**Finding the pressure that gives HfSnO4 (P-4m2) a wanted lattice parameter a**

The aim is to find the pressure at which HfSnO4 (P-4m2) has a lattice parameter a of 3.5495 Å, to within 0.0040 Å. Runs are made with PBEsol in SIESTA 5.4.2. The calculations are limited to 0, 5, 10, 15 and 20 GPa, and no other settings are possible.

A first calculation at 0 GPa gives 3.5736 Å. The value so far is too high. Since pressure usually shortens the lattice parameters, the next setting should lie on the side that corrects this, so the next run uses 10 GPa. It gives 3.5294 Å. The linear estimate from the last two runs is about 5.5 GPa. The nearest setting that can be used is 5 GPa. It gives 3.5506 Å. With this, the target 3.5495 Å is met within the tolerance. The search is complete.